The task is to find, among 11 films that contain magnesium, one whose surface energy is 1.18 J/m², within 0.03 J/m². Candidates are calculated one after another with MACE-MPA-0+D3(BJ) in MACE. From earlier calculations, the mean nearest-neighbour distance of each candidate is already known:

| candidate | crystal structure | film | mean nearest-neighbour distance (Å) |
|---|---|---|---|
| MgZnPI(11-20) | P3m1 | 4.3 Å | 2.376 |
| Mg5ZnO6(10-10) | P31m | 9.9 Å | 1.945 |
| MgZnSe2(11-20) | P3m1 | 4.1 Å | 2.422 |
| Mg4SiGe(101) | P4/mmm | 10.9 Å | 2.680 |
| Mg2Be4P3N(010) | Cm | 5.3 Å | 1.991 |
| MgSiO3(001) | C2/c | 4.9 Å | 1.700 |
| MgBi2O6(100) | P4_2/mnm | 9.7 Å | 2.084 |
| Mg3Se2S(11-20) | P3m1 | 6.2 Å | 2.453 |
| Mg3Bi2(11-20) | P-3m1 | 9.3 Å | 2.925 |
| CaMgO4(001) | P2_1/c | 10.3 Å | 1.733 |
| MgPbO3(11-20) | R3c | 8.1 Å | 2.068 |

The choice is guided by earlier results for films that contain magnesium, where a larger mean nearest-neighbour distance mostly went along with a lower surface energy.

1. Candidate one: Mg5ZnO6(10-10). Result: 1.70 J/m².
2. The value is above the target. A larger mean nearest-neighbour distance is therefore sought, and Mg3Se2S(11-20) (2.453 Å) is calculated next, giving 0.68 J/m².
3. A linear estimate based on the last two results gives a mean nearest-neighbour distance of about 2.204 Å. The closest remaining candidate, MgBi2O6(100) with 2.084 Å, gives 1.01 J/m².
4. A straight line through the last two results puts the target at a mean nearest-neighbour distance of about 1.894 Å. Of the remaining candidates, Mg2Be4P3N(010) comes closest, with 1.991 Å, and gives 1.20 J/m².

This crystal meets the target, and the search ends after four runs.